The task is to find a minimum direct gap of 0.34 eV, within 0.06 eV, among 10 crystals of four elements. Candidates are calculated one at a time using LDA in CP2K. Structures used here come from earlier relaxations with PBEsol. The known mean atomic mass of all candidates is listed in the following table.

```
candidate	structure	mean atomic mass (u)
Pb6Te2SeS3	P3m1	139.5
Zn5Cd5Te8S2	Cm	98.7
Al3Ga2In2P7	I-4m2	47.6
Pb5TeSeS3	R3m	133.9
ZnCd2HgS4	Cm	77.4
MgCdSn2O6	Pmn2_1	47.0
Al2GaInN4	R3m	36.8
ScAl4InN6	P3m1	29.3
ScTlMo2O8	P-3m1	47.4
MgZn5Te3S3	P3m1	69.2
```

The choice is guided by earlier results for crystals of four elements: where the mean atomic mass is higher, the minimum direct gap is mostly smaller.

1. First, ScAl4InN6: the result is 1.72 eV.
2. This is too high, so the next candidate has a higher mean atomic mass: ZnCd2HgS4, with 77.4 u. It gives 0.21 eV.
3. From the last two results, a linear estimate points to a mean atomic mass of roughly 73.3 u. Among those left, MgZn5Te3S3 is closest with 69.2 u. It returns 0.32 eV.

The result is close enough to 0.34 eV, and this crystal completes the search.